Among 12 films that contain oxygen, one with an electron affinity of 4.3 eV, to within 0.1 eV, is sought. Each candidate is calculated in turn with r2SCAN in the unnamed code. The table lists the band gap of each candidate from earlier calculations.

```json
[
  {"candidate": "CoAgO2(11-20)", "crystal structure": "R-3m", "film": "4.3 Å", "band gap (eV)": 0.189},
  {"candidate": "CdO(10-10)", "crystal structure": "wurtzite", "film": "9.4 Å", "band gap (eV)": 0.616},
  {"candidate": "ZrSiO4(001)", "crystal structure": "I4_1/a", "film": "13.1 Å", "band gap (eV)": 4.561},
  {"candidate": "SrTa2O6(11-20)", "crystal structure": "P-31m", "film": "5.3 Å", "band gap (eV)": 4.934},
  {"candidate": "InAgO2(11-20)", "crystal structure": "R-3m", "film": "9.8 Å", "band gap (eV)": 0.826},
  {"candidate": "LiTaO3(11-20)", "crystal structure": "R3c", "film": "5.2 Å", "band gap (eV)": 4.440},
  {"candidate": "Ta2O5(010)", "crystal structure": "Pmmn", "film": "6.6 Å", "band gap (eV)": 2.431},
  {"candidate": "HfO2(001)", "crystal structure": "P2_1/c", "film": "13.1 Å", "band gap (eV)": 4.272},
  {"candidate": "ThGeO4(100)", "crystal structure": "I4_1/amd", "film": "10.9 Å", "band gap (eV)": 4.369},
  {"candidate": "Sr2ZrSnO6(100)", "crystal structure": "P4/mbm", "film": "11.6 Å", "band gap (eV)": 2.961},
  {"candidate": "MgSb2O6(100)", "crystal structure": "P4_2/mnm", "film": "4.7 Å", "band gap (eV)": 2.390},
  {"candidate": "NaAlO2(11-20)", "crystal structure": "R-3m", "film": "7.2 Å", "band gap (eV)": 3.532}
]
```

Earlier data on films that contain oxygen show that the electron affinity is mostly smaller where the band gap is larger. This holds for films that contain oxygen and directs the search. The first candidate is ThGeO4(100), with an electron affinity of 2.9 eV. The result falls short of the target. Ta2O5(010), whose band gap is smaller at 2.431 eV, follows and gives 3.5 eV. The target lies above this value, so InAgO2(11-20), at a smaller band gap of 0.826 eV, is calculated next: 4.4 eV. The crystal matches the target of 4.3 eV. The search ends after three runs.